This section looks for the shear strain between [001] and [100] at which the maximum zone-centre phonon frequency without LO shift of PtRu (P4/mmm) is 214.8 cm⁻¹, within 0.6 cm⁻¹. All runs use PBEsol in Quantum ESPRESSO 7.5. Calculations can be carried out only at the following settings: 0, +1.12, +2.25 and +3.38 %.

The search starts at 0 %, which gives 212.5 cm⁻¹.

Because the opening run used the extreme setting and fell short of the target, the remaining options all lie on one side of it. Next in line is +1.12 %, with a result of 213.5 cm⁻¹.

From a linear estimate through the last two runs, the target lies near +2.6 %. The run at +2.25 %, the closest available, gives 216.4 cm⁻¹.

The search ends without a match. Settings +1.12 % and +2.25 % are neighbours, and their results bracket the target of 214.8 cm⁻¹, yet both fall outside the tolerance. Of the two, +1.12 % comes closest at 213.5 cm⁻¹. Linear interpolation places the target at about +1.6 %.